This entry looks for the biaxial strain in the (110) plane at which TiCo3 (Cu3Au type) has a maximum atomic spin moment of 0.79 μB, within 0.04 μB. The runs use LDA+SOC in VASP. Structures were relaxed beforehand with PBEsol. Runs are available only at -3, -1.5, 0, +1.5 and +3 %.

The search starts at 0 %. The result there is 0.14 μB. This is too low. One run does not show which way to go, so a second run is made at −3 %. It gives 0.05 μB. The last change took the value further from the target. The next setting is +1.5 %, in the other direction. It gives 0.20 μB. Not far enough yet. The next setting is +3 %, further in the same direction. It gives 0.81 μB. This lies close enough to the target of 0.79 μB. The search stops after four runs.